Problem: which of 12 crystals of space group Pm has an effective electron mass of 0.75 mₑ within 0.02 mₑ? The effective electron mass is calculated one candidate at a time with rev-vdW-DF2 in VASP.

Earlier calculations give the following values of band gap for the candidates.

```
candidate,band gap (eV)
Ge3SnAsS2Cl,0.467
Au2C2SN2O,1.624
Ag2C2SN2O,1.992
Ge2Sn2TeS3,0.383
WMo3Te3Se3S2,0.658
Ge8TeSe5S2,0.624
ZrHfSn2S8,0.844
WMo3Te4Se4,0.626
WMoTe3S,0.515
BaPb3O4,1.857
Ge5Sn3TeSe7,0.541
Zn3SnS4,1.600
```

For crystals of space group Pm, earlier results indicate that the effective electron mass is mostly larger where the band gap is larger. The search uses this as a guide.

Calculation begins with Au2C2SN2O, which gives 0.89 mₑ.

Since the value lies above the target, ZrHfSn2S8 is chosen for its smaller band gap of 0.844 eV. It yields 0.75 mₑ.

This is the crystal sought. The search is complete after two runs.